**Strain along [11-20] under uniaxial stress and the density of SiGe2Sn (P3m1)**

Calculations with PET-MAD-S 1.6+D3(BJ) in UPET were used to find at which strain along [11-20] under uniaxial stress the density of SiGe2Sn (P3m1) came to 4.819 g/cm³, within 0.006 g/cm³. No runs were possible at settings other than -2.4, -1.2, 0, +1.2 and +2.4 %.

At 0 %, the first result was 4.880 g/cm³. The last value was too high. The next setting, +2.4 %, was taken from the side indicated by the fact that stretching a crystal usually lowers its density, and the run gave 4.822 g/cm³. Since this lay within the tolerance, the search was complete.